This section determines the biaxial strain in the (0001) plane at which the in-plane stress of ZrN (NiAs type) equals 13.7 GPa to within 2.0 GPa, using r2SCAN calculations in VASP. Within the present scheme, calculations are possible exclusively at -3, -1.5, +1.5 and +3 %.

The first run, at +1.5 %, gives 8.7 GPa. The current value is too low. It is known that more stretching needs more tensile stress. The search therefore moves to +3 %, which yields 16.6 GPa. The target, 13.7 GPa, lies between the results for +1.5 % and +3 %, which are neighbouring settings, but neither result is within the tolerance. The closest is +3 %, with 16.6 GPa. A linear interpolation between the two results reaches the target at about +2.4 %.